Let's find, for FeCoB2 (Amm2), the strain along [100] under uniaxial stress at which the uniaxial stress is −2.34 GPa, allowing 0.20 GPa either way. The calculations are done with SevenNet-0 in SevenNet 0.13.0. Before guessing, remember that the setting can only be -2, -1, +1 and +2 %, because those are the runs we are able to do.

At +2 %, the first calculation comes out at 4.22 GPa. Here is the reasoning. The value is too high, and more stretching needs more tensile stress. Following that, we pick −1 % and get −1.64 GPa.

We moved toward the target but fell short. Continuing in the same direction to −2 % gives −2.83 GPa. So the search ends without a hit. −2 % and −1 % are neighbours, and −2.34 GPa falls between their results, but neither is within the tolerance. The closer one is −2 %, at −2.83 GPa. A straight line between the two reaches −2.34 GPa at about −1.6 %.